Goal for AuO2 (Fmmm): find the biaxial strain in the (001) plane at which its density reaches 7.794 g/cm³, within 0.020 g/cm³. We calculate this with rev-vdW-DF2 in VASP. The available settings are limited to -3, -1.5, 0, +1.5 and +3 %, and the answer must be sought among these.

Run 1 at −3 % gives 7.926 g/cm³.

0 % is the next setting to try, since the current value is too high and stretching a crystal usually lowers its density. It comes out at 7.663 g/cm³.

From a straight line through the two latest results, the target should be near −1.5 %. At −1.5 %, the closest option, the result is 7.794 g/cm³.

Close enough to 7.794 g/cm³, so we're done.